Selection from crystals that contain nickel by density

Using UPET with PET-OMat-S, the density was computed candidate by candidate to find which of 14 crystals that contain nickel comes to 12.425 g/cm³ within 0.300 g/cm³. The table that follows gives the mean atomic mass of each candidate, known in advance.

| candidate | structure | mean atomic mass (u) |
|---|---|---|
| CeAl3NiPd | P6_3/mmc | 64.4 |
| ZnNiCu2 | P4/mmm | 62.8 |
| CoNiCu | C2/m | 60.4 |
| FeNi2Pt | Pmmm | 92.1 |
| GdNi2Si3 | P6/mmm | 59.8 |
| Al2Ga2Ni7 | P-6m2 | 54.9 |
| NiAuSn6Bi2 | P2 | 138.6 |
| Ni6Ir2Si3Ge | Pm | 74.5 |
| Al2InNi | P2/m | 56.9 |
| CoNiPd2 | Pmm2 | 82.6 |
| NiGe | zinc blende | 65.7 |
| Al8Ni5Cu2Ru | Cmmm | 46.1 |
| Co2Ni3Pd2Pt | Pmm2 | 87.7 |
| Ni2PdPt | R3m | 104.7 |

In earlier results for crystals that contain nickel, a higher mean atomic mass usually came with a higher density. Candidates were selected with this in mind. The first candidate is Ni2PdPt, with a calculated density of 13.009 g/cm³. As the value is above the target, FeNi2Pt is chosen next for its lower mean atomic mass of 92.1 u, and it gives 12.332 g/cm³. The search thus ends with this crystal, which meets the target within the tolerance.